Among 10 crystals that contain iron, I searched for one whose Fermi velocity equals 5.326 ×10⁵ m/s to within 0.100 ×10⁵ m/s, using MS2 calculations in VASP 6.6.1, one candidate at a time. I took the geometries from a prior relaxation with PBE.

I used the already known mean atomic masses of the candidates, collected in the following table.

\begin{tabular}{lr}
\hline
candidate & mean atomic mass (u) \\
\hline
FeNi (CsCl type) & 57.3 \\
FePt2 (P-3m1) & 148.7 \\
FePt3 (Cu3Au type) & 160.3 \\
FeCo3 (Cu3Au type) & 58.2 \\
FeNi (R-3m) & 57.3 \\
FeCuSe2 (P3m1) & 69.3 \\
FePd2 (P-3m1) & 89.6 \\
Mn2FeIr (Heusler) & 89.5 \\
FeCoB2 (Amm2) & 34.1 \\
FeCo (CsCl type) & 57.4 \\
\hline
\end{tabular}

Earlier results for crystals that contain iron show that those with a higher mean atomic mass mostly have a higher Fermi velocity. I used this to guide the choice of the next candidate.

1. The first candidate is FePd2, whose Fermi velocity comes out as 4.644 ×10⁵ m/s.
2. The value is below the target. Moving to a higher mean atomic mass, I calculated FePt2, whose mean atomic mass is 148.7 u, and found 5.414 ×10⁵ m/s.

With this result, the crystal meets the target value 5.326 ×10⁵ m/s, and no further candidates were needed.